The task is to find, among 13 crystals that contain strontium, one with a degree of spin polarisation near the Fermi level of 61 %, to within 3 %. Each candidate needs its own rSCAN calculation in VASP. Before these calculations, another method, PBEsol, relaxed the structures. You start from the known mean atomic masses of the candidates, listed below.

| candidate | structure | mean atomic mass (u) |
|---|---|---|
| CsSrFe4As4 | C2/m | 74.4 |
| Sr2ZrRuO6 | P4/mmm | 46.4 |
| SrMn2PbO6 | Fm-3m | 50.1 |
| SrRuO3 | cubic perovskite | 47.3 |
| Sr2Fe2S2OF2 | I4/mmm | 45.0 |
| SrFePt | Imma | 112.8 |
| Sr2FeRuO6 | P4/mmm | 42.8 |
| BaSrRu2O6 | Fm-3m | 52.3 |
| SrVO3 | cubic perovskite | 37.3 |
| Sr2ZrOsO6 | P4/mmm | 55.3 |
| Sr2CdMoS6 | I4/m | 57.6 |
| RbSrFe4As4 | C2/m | 69.6 |
| SrRu2PbO6 | Fm-3m | 59.3 |

Past results for crystals that contain strontium guide the search. In these crystals a higher mean atomic mass mostly means a lower degree of spin polarisation near the Fermi level.

First you compute Sr2ZrRuO6 and get 90 %. To bring the value down, you take SrRu2PbO6, with a higher mean atomic mass (59.3 u), and obtain 62 %. That matches the target of 61 %, and the search ends after two runs.